### Adjustment of share of In replaced by Al to reach the required Young's modulus of InP (zinc blende)

At which share of In replaced by Al does the Young's modulus of InP (zinc blende) come to 93.4 GPa, within 2.0 GPa? Calculations with PBEsol in Quantum ESPRESSO 7.5 answer this. Runs are available only at the following settings: 0, 25, 50, 75 and 100 %.

A first calculation at 0 % returns 83.8 GPa.

First run at an extreme setting: value too low. Remaining settings are all on one side. Next run: 50 %, result 98.1 GPa.

From a straight line through the two latest results, the target falls at roughly 34 %. The closest available setting is 25 %. It yields 90.3 GPa.

The results for the adjacent settings 25 % and 50 % enclose 93.4 GPa, yet each lies outside the tolerance. The closest result belongs to 25 % and amounts to 90.3 GPa. Joining the two results by a straight line gives an estimate of about 35 % for the target.